Goal: an in-plane stress of -3.16 GPa for Zn4S3O (Cm), within 0.30 GPa, by tuning the biaxial strain in the (010) plane. Calculations: PBE+D3(BJ) in VASP. My runs have to be done at one of -2.4, -1.2, +1.2 and +2.4 %.

First setting tried: -1.2 %. Result: -1.61 GPa.

So far the result is too high. I know that more stretching needs more tensile stress, so the next setting to try was -2.4 %. It gave -3.09 GPa. That matches -3.16 GPa within tolerance. Done.